Mean nearest-neighbour distance of CoCu3Au2 (P2/m) as a function of biaxial strain in the (001) plane

Task: find the biaxial strain in the (001) plane that brings the mean nearest-neighbour distance of CoCu3Au2 (P2/m) to 2.6146 Å (tolerance 0.0004 Å). Method: PBE, program: VASP 6.6.1. The set of settings for which results can be obtained is limited to -0.5, 0, +0.5 and +1 %.

Starting at 0 % gives 2.6097 Å. With the value too low, the next setting is chosen on the side indicated by physics: stretching a crystal usually moves its atoms apart. This gives +0.5 %, with the result 2.6148 Å.

The deviation from the target 2.6146 Å is within the tolerance. The search ends here. Interpolation between the runs gives about +0.480 % for exactly 2.6146 Å.